# Choosing the strain along [1-100] under uniaxial stress at which IrSn (NiAs type) attains a required Fermi velocity

At which strain along [1-100] under uniaxial stress does the Fermi velocity of IrSn (NiAs type) reach 6.475 ×10⁵ m/s, to within 0.060 ×10⁵ m/s? Calculations with PBE in CP2K 2026.2 are used to find out. A run may be requested at 0, +1.5, +3 and +4.5 %, but not at any other setting.

The search starts at 0 %. The result there is 6.894 ×10⁵ m/s. With the first setting already at the limit of the range and its result too high, every remaining candidate lies on one side. Next in line is +3 %, with a result of 6.060 ×10⁵ m/s. A linear estimate from the last two runs puts the target at roughly +1.5 %. We therefore run at +1.5 %, the closest available setting, and obtain 6.506 ×10⁵ m/s. The result falls within the tolerance, so no further runs are needed. In all, three runs were made.